Matching the minimum direct gap of Si (diamond) to a target through the biaxial strain in the (001) plane

Using GPAW and MS2, we sought the biaxial strain in the (001) plane at which the minimum direct gap of Si (diamond) comes to 3.07 eV, with a tolerance of 0.01 eV. No setting other than -3, -2, -1 and 0 % can be run.

Starting at 0 %, we obtain 3.25 eV. With the first run at an extreme setting and its value too high, the search can only continue to one side. −2 % gives 3.13 eV. A straight line through the last two runs reaches the target near −3.0 %. The nearest available setting, −3 %, gives 3.07 eV. The result is within tolerance, which ends the search after three runs.